**Reaching a target volume per atom in AlB3N4 (Imm2) by varying the pressure**

The aim is to find the pressure at which the volume per atom of AlB3N4 (Imm2) reaches 8.497 Å³, within 0.070 Å³. Calculations with PBE+D3(BJ) in the unnamed plane-wave code are used to answer this. Only the settings 0, 2, 4 and 8 GPa were available for the runs.

The search begins at 2 GPa, with a result of 9.364 Å³. At this point the result is too high. It is known that pressure lowers the volume per atom. This points the search toward 4 GPa, where the value is 9.008 Å³. From the last two runs, a linear estimate puts the target at about 6.9 GPa. The closest setting available is 8 GPa, and there the result is 8.515 Å³. That value is close enough to the target of 8.497 Å³, and no further runs are needed.